# The strain along [11-20] under uniaxial stress at which SiTe2 (CdI2 type) reaches a desired uniaxial stress

At which strain along [11-20] under uniaxial stress does the uniaxial stress of SiTe2 (CdI2 type) reach -1.5 GPa, within 0.2 GPa? Calculations with r2SCAN+D3(BJ) in VASP answer this. Only the settings -3, -1.5, +1.5 and +3 % are available for calculation.

We start at +1.5 % and obtain 0.6 GPa. So far the result is too high, and physics points the way: more stretching needs more tensile stress. The search therefore tries -1.5 % and obtains -0.8 GPa. Drawing a straight line through the two latest points puts the target near -3.0 %. At -3 %, the nearest setting we can use, the value is -2.0 GPa. The target of -1.5 GPa falls in the gap between neighbouring settings -3 % and -1.5 %, and both results miss it by more than the tolerance. The search therefore settles on the nearer one, -3 %, with -2.0 GPa, and notes that a straight line between the two results meets the target at about -2.4 %.